### Searching crystals of four elements for a chosen Debye temperature

Which of 12 crystals of four elements had a Debye temperature of 444 K, within 20 K? The Debye temperature was calculated for one candidate at a time with MACE-MPA-0+D3(BJ) in MACE.

Each candidate's mean atomic mass was already available and is listed below.

```
candidate,mean atomic mass (u)
ZnGa4CdO8 (F-43m),42
Ca2ScNbO6 (Pmm2),31
AgBiAsI (R3m),130
Sc3SbTe4Se2 (Pm),92
AlGa2InS6 (Cm),47
MgZn2CdO4 (Amm2),41
Ba2YTaO6 (P4/mmm),64
ScGa2InO6 (P-3m1),40
Si2GeSnO8 (Pmmm),31
Ge2SnS4O2 (P1),47
Sr2YFeO6 (Fm-3m),42
Y2Sc2AlN5 (C2/m),36
```

Earlier results for crystals of four elements showed that those with a higher mean atomic mass mostly had a lower Debye temperature, and this guided the choice.

1. The first candidate was Si2GeSnO8, with a Debye temperature of 782 K.
2. Too high, and the search moved to a higher mean atomic mass, choosing Ba2YTaO6 (64 u), which gave 454 K.

This crystal met the target, and the search ended there.